## Adjusting biaxial strain in the (0001) plane to reach a given density in SnS2 (CdI2 type)

Task: find the biaxial strain in the (0001) plane at which the density of SnS2 (CdI2 type) reaches 4.57 g/cm³, within 0.01 g/cm³. Calculations with PBE+D3(BJ) in VASP answer this. The answer must come from runs at -1.5, -1, -0.5 and 0 %, since these are the only settings that can be computed.

The first run, at 0 %, gives 4.49 g/cm³. Stretching a crystal usually lowers its density. As the value is too low, −1 % is the next setting to try. It gives 4.55 g/cm³.

A straight line through the last two runs reaches the target near −1.33 %. The nearest available setting, −1.5 %, gives 4.57 g/cm³. That meets the target within the tolerance. The search stops here after three runs.